We looked for the strain along [0001] under uniaxial stress that brings the density of SiC (P6_3mc) to 3.14 g/cm³, with a tolerance of 0.01 g/cm³, using PET-OMat-S in UPET. The runs were limited to -1.5, 0, +1.5 and +3 %, so no other settings were available to us.

The run at 0 % comes out at 3.17 g/cm³.

So far the value is too high. We know that stretching a crystal usually lowers its density, so the next step was +1.5 %, which gave 3.14 g/cm³. That lies within the tolerance of the target, so no more runs are needed.